Search among 10 crystals of three elements for a formation energy of -2.989 eV/atom (tolerance 0.100 eV/atom). Each candidate run separately, SevenNet-0 in SevenNet 0.13.0.

Earlier calculations give the following mean nearest-neighbour distance for the candidates.

| candidate | structure | mean nearest-neighbour distance (Å) |
|---|---|---|
| Fe2Rh2N | P4/mmm | 2.0973 |
| Mg6GaSn | P4/mmm | 3.0778 |
| Pb3TeSe2 | P2_1/m | 3.1358 |
| Mg2ZnO3 | Immm | 2.1228 |
| Zr4Se3S5 | Cm | 2.6083 |
| TiNb5N6 | Cmmm | 2.1404 |
| Al5Co2Rh3 | C2/m | 2.5162 |
| HfTaO4 | P-4m2 | 2.0452 |
| LuTaO4 | C2/m | 1.9745 |
| PrLuSn6 | P4/mmm | 3.3033 |

Among crystals of three elements, those with a larger mean nearest-neighbour distance have mostly had a higher formation energy in earlier results, so the search uses mean nearest-neighbour distance as a guide.

Began with Fe2Rh2N, which gives -0.043 eV/atom.

Above target. The next candidate, LuTaO4, has a smaller mean nearest-neighbour distance of 1.9745 Å and returns -3.301 eV/atom.

Linear estimate: mean nearest-neighbour distance about 1.9863 Å. Closest remaining candidate HfTaO4 (2.0452 Å): -2.954 eV/atom.

Accepted as the crystal looked for. Total: three runs.